For Co5Si3Ge2 (P4/mmm), find the pressure at which the lattice parameter c comes to 14.47 Å within 0.01 Å. Each run is a calculation with PBEsol in the unnamed plane-wave code. Results can be obtained for 0, 2, 4, 6 and 8 GPa, and for no other settings.

Run one is made at 4 GPa and gives 14.52 Å.

The value so far is too high. Since pressure usually shortens the lattice parameters, the next setting is 6 GPa, which gives 14.47 Å. This is within the tolerance, so the search ends here.